### Reaching a target mean nearest-neighbour distance for Ba3TiSn2O9 (P4/mmm) by adjusting the biaxial strain in the (100) plane

Our task concerns Ba3TiSn2O9 (P4/mmm). We look for the biaxial strain in the (100) plane at which its mean nearest-neighbour distance is 2.170 Å, within 0.002 Å. The calculations use r2SCAN and run in VASP 6.6.1. Only the following settings can be chosen for a run: -1.6, -0.8, 0, +0.8 and +1.6 %.

First we try -0.8 %. We obtain 2.182 Å. The current value is too high. Here the physics helps, since stretching a crystal usually moves its atoms apart. The next setting is therefore -1.6 %. It gives 2.170 Å. This is within the tolerance. So the search stops here.